Finding the pressure that gives BeTe (zinc blende) the wanted linear thermal expansion coefficient at 300 K

Task: find the pressure at which the linear thermal expansion coefficient at 300 K of BeTe (zinc blende) reaches 6.1 ×10⁻⁶/K, within 0.1 ×10⁻⁶/K. Each trial is a PBEsol calculation in VASP. Keep in mind that calculations are possible at 0, 2, 4 and 6 GPa only.

The search begins at 0 GPa, which gives 7.3 ×10⁻⁶/K.

Since the starting setting was an extreme one and its result came out too high, the search can only move in one direction. Trying 2 GPa gives 6.1 ×10⁻⁶/K. With this, the result is within the tolerance and we stop after two runs.